G0W0@PBE calculations in VASP 6.6.1 are used to find the pressure that gives Mg3ZnO4 (Pm-3m) a minimum direct gap of 6.12 eV. A result within 0.06 eV counts as a match. Structures were relaxed beforehand with PBEsol. No setting other than 0, 5, 10, 15 and 20 GPa is open for a run.

The search starts at 0 GPa. The result there is 5.51 eV. An extreme setting was tried first. The value it gave was too low. Only one direction is left open. With 5 GPa, the value is 5.83 eV. The last two points, joined by a straight line, meet the target at about 9.5 GPa. The closest setting on offer is 10 GPa. There the value is 6.12 eV. The result meets the target within the tolerance. No further runs are needed.